## Screening of crystals that contain bismuth for a target mean nearest-neighbour distance

It was to be determined which of 10 crystals that contain bismuth has a mean nearest-neighbour distance of 2.452 Å within 0.040 Å. Candidates were calculated one after the other using Quantum ESPRESSO 7.5 at the vdW-DF3-opt2 level.

The table below gives the previously known mean atomic mass of each candidate.

```
candidate	mean atomic mass (u)
Bi2Sb2O3 (R-3m)	101.4
BaCaLi2Bi2 (P-3m1)	101.5
BiO2 (C2/c)	80.3
Bi4Se3 (R-3m)	153.3
Bi2Sb2S3 (R-3m)	108.2
AlBiO3 (R3c)	56.8
GeBi2Se4 (R3m)	115.2
Bi4Te3 (R-3m)	174.1
Bi2Sb2Se3 (R-3m)	128.3
ZnSiBiSb (I2_12_12_1)	106.1
```

Earlier results for crystals that contain bismuth show that those with a higher mean atomic mass mostly have a larger mean nearest-neighbour distance. This is used to guide the choice of candidates.

1. The first candidate was AlBiO3, for which a mean nearest-neighbour distance of 1.985 Å was obtained.
2. The value falls short of the target. Accordingly, BaCaLi2Bi2, whose mean atomic mass is higher at 101.5 u, was calculated next and yielded 3.047 Å.
3. A linear estimate from the last two results indicated a mean atomic mass of about 76.5 u. The nearest remaining candidate, BiO2 (80.3 u), yielded 2.132 Å.
4. Drawing a straight line through the previous two results pointed to a mean atomic mass of about 87.7 u. Among those left, Bi2Sb2O3 (101.4 u) was closest. Its result was 2.522 Å.

The search was stopped after four runs. As follows from the results collected and the rule applied, the wanted crystal should have a mean atomic mass between 80.3 u and 101.4 u. No candidate in this interval remains to be tried. Of the values obtained, 2.522 Å for Bi2Sb2O3 came closest to 2.452 Å.